The question here is at which biaxial strain in the (0001) plane the strain normal to the plane of W4MoN5 (P-6m2) reaches −0.6 %, to within 0.1 %. We answer it with PBE calculations in CP2K 2026.2. Only a fixed set of settings is available for the runs, namely -2, -1, +1 and +2 %.

Our first calculation is at −2 %. The result is 1.4 %.

The result so far is too high. Since a crystal that is stretched in a plane usually gets thinner across it, the next setting should lie on the side that corrects this, so we ran +1 %, which gave −0.7 %. This meets the target within the tolerance, and the search stops here. All together, two runs were made.